Among 14 films with (110) faces, we look for one with a work function of 5.101 eV, to within 0.040 eV. Calculations use PBEsol in VASP, one candidate per run. The candidates and their mean nearest-neighbour distance, as found in earlier calculations, are these:

```
candidate	crystal structure	film	mean nearest-neighbour distance (Å)
CaLaMg2Ag4(110)	–	10 Å, Ca at the surface	2.8691
FeCo2Pt(110)	Pmmm	6.3 Å	2.4526
Al2Pt(110)	–	8 Å, Al at the surface	2.4991
BeCo(110)	CsCl type	3.6 Å	2.2487
FeNi(110)	P4/mmm	7.0 Å	2.4293
TiAlCoRh(110)	P4mm	8.5 Å	2.4571
Nb(110)	bcc	13.9 Å	2.7762
Ni4AuPt(110)	–	8 Å, Au at the surface	2.4206
ZrTiSi2(110)	Pmn2_1	9.7 Å	2.5033
MnAl2Co(110)	P4/mmm	7.9 Å	2.4377
AgW4(110)	I4/mmm	4.6 Å	2.5204
BSb(110)	zinc blende	5.5 Å	2.2401
BeNi(110)	CsCl type	11.0 Å	2.2162
ZrAuPd(110)	–	10 Å, Pd at the surface	2.7220
```

We choose candidates with one rule in mind: in earlier results for films with (110) faces, those with a larger mean nearest-neighbour distance mostly had a smaller work function.

The first candidate is Al2Pt(110), with a work function of 4.533 eV. Because the result is too low, BeCo(110) is calculated next. Its mean nearest-neighbour distance of 2.2487 Å is smaller, and it yields 4.915 eV. The result is below the target, which points to a crystal with a smaller mean nearest-neighbour distance. For BeNi(110), with a mean nearest-neighbour distance of 2.2162 Å, the value obtained is 5.272 eV. The last value is too high. A larger mean nearest-neighbour distance points to BSb(110), at 2.2401 Å, which gives 5.111 eV. That matches the target within the tolerance. This crystal is the one we were looking for.